The aim is to find, among 13 crystals that contain aluminium, a crystal with a minimum direct gap of 3.1 eV, allowing 0.3 eV. Calculations with HSE06@PBE in GPAW 26.7.0 are done for one candidate after another. Structural relaxation had been carried out beforehand with PBE+D3(BJ), and these structures were used without change. We start from the mean atomic mass of the candidates, which is known and listed here.

```
candidate                  mean atomic mass (u)
AlBiO3 (R3m)                                 57
Al2GaBN4 (Amm2)                              24
AlBiO3 (cubic perovskite)                    57
AlB7As8 (P-6m2)                              44
AlB7N8 (Pmm2)                                13
Al2InBN4 (Amm2)                              29
AlPS4 (I222)                                 31
Al2B4PN5 (Amm2)                              17
AlGaTe2 (P3m1)                               88
Al4Te2SeS (Pm)                               59
AlHO2 (Pmn2_1)                               15
AlHO2 (Cmc2_1)                               15
AlHO2 (Pnma)                                 15
```

Earlier results for crystals that contain aluminium show that those with a higher mean atomic mass mostly have a smaller minimum direct gap. This trend guides the choice among the candidates.

The search starts with AlHO2 (Pmn2_1), whose minimum direct gap is found to be 7.8 eV.

This is too high, so a crystal with a higher mean atomic mass is chosen next: Al4Te2SeS, with a mean atomic mass of 59 u. It gives 1.6 eV.

From a linear estimate based on the last two results, the target should lie at a mean atomic mass near 48 u. The nearest remaining candidate, AlB7As8 at 44 u, gives 1.0 eV.

Against the guiding tendency, AlB7As8 ends up further from the target, a reminder that the mean atomic mass is not all that counts. We carry on. Since the value is too low, we move to a crystal with a lower mean atomic mass, namely Al2GaBN4 at 24 u. Its result is 3.3 eV.

The search thus ends with this crystal, which matches the target of 3.1 eV within the tolerance. In total it took four runs.